## Choosing from point defects in crystals that contain oxygen by change in volume per atom

The target is a change in volume per atom of 6.86 %, within 0.40 %, among 15 point defects in crystals that contain oxygen. Each candidate's change in volume per atom is calculated in turn with r2SCAN in the unnamed plane-wave code. The distance to the site's neighbours for each candidate, from earlier calculations:

| candidate | crystal structure | defect | mean distance to neighbours (Å) |
|---|---|---|---|
| NbAlO4 | Pbcn | Hg-doped, cell of 48 atoms | 2.1882 |
| Na2Cu2TeO6 | C2/m | P-doped, cell of 44 atoms | 2.2252 |
| YCuO2 | R-3m | Co-doped, cell of 28 atoms | 1.8019 |
| MgSnO3 | R-3 | 25% Al | 1.9422 |
| LiLaTi2O6 | Pmm2 | Hf-doped, cell of 40 atoms | 2.0502 |
| Al3GaO6 | R3 | Ge-doped, cell of 40 atoms | 2.0759 |
| MgZn5O6 | P3m1 | S-doped, cell of 36 atoms | 2.2538 |
| SiGe3O8 | C2/m | Ga-doped, cell of 48 atoms | 1.9380 |
| ZnAl2O4 | spinel | Cu-doped, cell of 56 atoms | 1.9521 |
| Ca3SnO | Pm-3m | 12.5% Bi | 3.4512 |
| SnO2 | P4_2/mnm | As-doped, cell of 24 atoms | 2.4433 |
| Ba2ZrO4 | I4/mmm | V-doped, cell of 35 atoms | 1.9752 |
| IrO2 | Pa-3 | 12.5% Al | 1.9421 |
| CaGe2O5 | P-1 | 10% Se | 2.3797 |
| SrZrTeO6 | P312 | Ti-doped, cell of 54 atoms | 1.9793 |

In earlier results for point defects in crystals that contain oxygen, the change in volume per atom was mostly larger where the distance to the site's neighbours was larger. I took this as the guide for the search.

I started with MgSnO3 with 25% Al. Its change in volume per atom comes out as -3.72 %.

That is too low, so the next candidate has a larger distance to the site's neighbours: As-doped SnO2, at 2.4433 Å. It gives 6.98 %.

This is the crystal I was looking for, so the search ends here.